# ZrHf3Se8 (C2/m): adjusting biaxial strain in the (100) plane to reach a set volume per atom

Task: find the biaxial strain in the (100) plane at which the volume per atom of ZrHf3Se8 (C2/m) reaches 23.29 Å³, within 0.05 Å³. Calculations with PBE+D3(BJ) in VASP answer this. Runs are possible only at -2.4, -1.6, -0.8 and 0 %.

A first calculation at 0 % returns 24.25 Å³. The value so far is too high. Since stretching a crystal usually gives it more volume, the next setting is -0.8 %. It gives 23.93 Å³. From the last two runs, a linear estimate gives roughly -2.40 %. -2.4 % is the nearest setting on offer, and it yields 23.30 Å³. Here the search ends, since the result is within the tolerance.